## Biaxial strain in its plane and the minimum optical phonon frequency of ZrS2 (single layer)

Calculations with r2SCAN in GPAW 26.7.0 show at which biaxial strain in its plane the minimum optical phonon frequency of ZrS2 (single layer) comes to 156.94 cm⁻¹, within 0.50 cm⁻¹. The calculations can be done at -1.5, -0.75, 0, +0.75 and +1.5 % only.

At -0.75 %, the first run yields 159.02 cm⁻¹. The value is too high. A single run gives no direction, so we try +0.75 %. The result is 154.18 cm⁻¹.

A straight line through the last two runs reaches the target at about -0.11 %. The nearest available setting is 0 %. It gives 156.94 cm⁻¹. This is close enough to the target of 156.94 cm⁻¹. The search stops here.